Using EAM in LAMMPS 22 Jul 2025, we will calculate the transverse speed of sound of 13 crystals that contain palladium one by one until we find one at 2.63 km/s, allowing a deviation of 0.02 km/s. Earlier calculations give the volume per atom of each candidate, listed in the table below.

```
candidate   structure  volume per atom (Å³)
CoCuAu2Pd2         Pm                  14.6
Fe2CoPd           R3m                  12.5
Co3Pd            Imm2                  12.2
Fe3Co4Pd           Pm                  11.7
Co3Ni4Pd         P2/m                  11.6
FePd5              Cm                  14.3
FeCo2Pd          P2/m                  12.4
Fe3Ni7PdPt       Pmmm                  11.7
Fe2PdPt          Pmmm                  13.0
Fe2CoPd        I4/mmm                  12.5
Fe2Pd3Pt3        P4mm                  13.9
Co2Ni3Pd         P3m1                  11.8
Ni3Pd2           C2/m                  12.7
```

Since earlier results for crystals that contain palladium show that a larger volume per atom mostly comes with a lower transverse speed of sound, the volume per atom gives us a hint about where to look. The first candidate is Fe3Ni7PdPt, and its transverse speed of sound comes out as 2.26 km/s. Because the result is too low, we choose Co3Ni4Pd, whose volume per atom of 11.6 Å³ is smaller. Its result is 2.64 km/s. This crystal matches the target, which ends the search after two runs.